Which of 12 crystals of three elements has a band gap of 2.4 eV, within 0.1 eV? We compute the band gap one candidate at a time with PBE in SIESTA. The geometries come from an earlier r2SCAN relaxation. Listed below is the mean atomic mass of each candidate, already known:

| candidate | structure | mean atomic mass (u) |
|---|---|---|
| Cu2AuBi | F-43m | 133.3 |
| BaSrPb6 | Fm-3m | 183.5 |
| CdZnS2 | P6_3mc | 60.5 |
| In6Au2Sn | P-3m1 | 133.5 |
| HgCdTe2 | Cm | 142.1 |
| TaAlO4 | Cmc2_1 | 45.3 |
| ScSbO4 | I-4 | 38.5 |
| Al3Pd4Ge | R3 | 72.4 |
| Si5GeN8 | R-3m | 23.2 |
| LiAg7O4 | R-3m | 68.8 |
| SrCa3Si8 | C222 | 36.0 |
| HfSnS4 | C2/c | 70.9 |

Earlier results show that, for crystals of three elements, the band gap is mostly smaller when the mean atomic mass is higher. This guides which candidate comes next.

For HgCdTe2, the first candidate, the result is 0.2 eV. Below the target, hence CdZnS2 next, whose mean atomic mass of 60.5 u is lower. Result: 1.6 eV. Since the value is too low, we pick SrCa3Si8 with its lower mean atomic mass (36.0 u) and obtain 0.0 eV. SrCa3Si8 took the value further from the target despite its mean atomic mass, so the rule of thumb has limits here. We continue. Since the value is too low, we pick Si5GeN8 with its lower mean atomic mass (23.2 u) and obtain 2.4 eV. That is within tolerance. This crystal is the one looked for, and the search ends.